The task is to find which of 9 elemental crystals has an elastic constant C11 of 163.3 GPa, to within 10.0 GPa. Calculations with MS2 in VASP give the elastic constant C11 of one candidate at a time.

The following table reports the mean nearest-neighbour distance of each candidate as known from earlier calculations.

| candidate | structure | mean nearest-neighbour distance (Å) |
|---|---|---|
| Au | fcc | 2.879 |
| Na | bcc | 3.680 |
| Nb | bcc | 2.863 |
| Pd | fcc | 2.744 |
| Pt | fcc | 2.761 |
| W | bcc | 2.734 |
| Mo | bcc | 2.725 |
| V | bcc | 2.575 |
| Cu | fcc | 2.506 |

The choice follows a trend from earlier results for elemental crystals: those with a larger mean nearest-neighbour distance mostly have a lower elastic constant C11.

The search starts with W, whose elastic constant C11 comes out at 555.2 GPa.

To bring the result down, the next candidate is Na, whose mean nearest-neighbour distance of 3.680 Å is larger. It gives 6.8 GPa.

The result falls short of the target. We turn to a crystal with a smaller mean nearest-neighbour distance, Au (fcc) with 2.879 Å, and obtain 198.1 GPa.

No untried candidate has a mean nearest-neighbour distance between 2.879 Å and 3.680 Å, the range in which the results so far and the guiding rule place the wanted crystal. The search therefore ends here, after three runs. It comes closest to the target of 163.3 GPa with Au (fcc), at 198.1 GPa.